The question is at which biaxial strain in the (010) plane the mean nearest-neighbour distance of Al3Ga2InP6 (Pm) comes to 2.4136 Å to within 0.0008 Å. It is answered by calculations with GFN1-xTB in tblite 0.8.0. Calculations can be carried out at the following settings only: 0, +0.5, +1 and +1.5 %.

First setting: 0 %. Result: 2.4075 Å.
At this stage the result is too low, and stretching a crystal usually moves its atoms apart. Setting +1 % is therefore run next. It gives 2.4193 Å.
Drawing a straight line through the two latest results puts the target near +0.52 %, so the next run is at +0.5 %. It gives 2.4137 Å.
With this result inside the tolerance, the search is concluded.